Screening of films that contain nitrogen for electron affinity

Among 14 films that contain nitrogen, a crystal is sought whose electron affinity equals 5.081 eV, within 0.200 eV. Each candidate is calculated in turn with HSE06@PBE in GPAW 26.7.0. The geometries come from an earlier relaxation with PBEsol. For each candidate, the band gap is known from earlier calculations and is given here.

```
candidate        crystal structure                     film  band gap (eV)
Al2GaP2N(010)                    –   12 Å, N at the surface           1.50
ZrNF(001)                   P2_1/c                    7.9 Å           2.39
AlAsN2O(010)                    Cc                    5.8 Å           3.21
TaNO(100)                     C2/m                    6.2 Å           3.83
Mg2BeSi3N6(110)                  –  10 Å, Be at the surface           4.19
NaSi2N3(110)                Cmc2_1                   14.3 Å           4.33
In5P3N2(110)                     –   10 Å, N at the surface           0.18
AlGa4N5(100)                   I-4                   10.6 Å           0.59
SiGeN2O(100)                  P2_1                   19.2 Å           4.46
Ga3InN4(010)                    Cm                    4.9 Å           1.98
AlN(10-10)                wurtzite                    5.4 Å           3.80
InAlN2(010)                 Pmc2_1                   11.5 Å           2.13
GaN(110)                         –  10 Å, Ga at the surface           2.77
AlGaPN(010)                     Cm                    8.7 Å           1.66
```

Previous results show a trend within films that contain nitrogen: a larger band gap mostly goes with a smaller electron affinity. The search uses this to choose. The search starts with Ga3InN4(010), whose electron affinity is found to be 4.284 eV. This is too low, so a crystal with a smaller band gap comes next: Al2GaP2N(010), whose band gap is 1.50 eV. It gives 3.724 eV. For Al2GaP2N(010), the result departs from the target instead of approaching it, so the band gap alone does not decide the outcome. The search goes on. Because the last result is too low, In5P3N2(110) is chosen next for its smaller band gap, 0.18 eV. It yields 5.046 eV. The result matches the target of 5.081 eV within the tolerance, so this is the crystal that was looked for.